# Finding the biaxial strain in the (001) plane that gives Pb6Te3SeS2 (Pmmm) its wanted volume per atom

Calculations with PBEsol in CP2K tell us at which biaxial strain in the (001) plane the volume per atom of Pb6Te3SeS2 (Pmmm) equals 31.401 Å³ within 0.060 Å³. Only the settings -1.5, -0.75, 0, +0.75 and +1.5 % are available for a run, and the search stays within them.

Starting at 0 %, we find 31.129 Å³. The current result is too low. Since stretching a crystal usually gives it more volume, the next run moves to +1.5 %, which gives 31.740 Å³. From a straight line through the last two points, the target lies at about +0.67 %. The nearest setting, +0.75 %, gives 31.429 Å³. That is close enough to the target of 31.401 Å³, and the search ends here.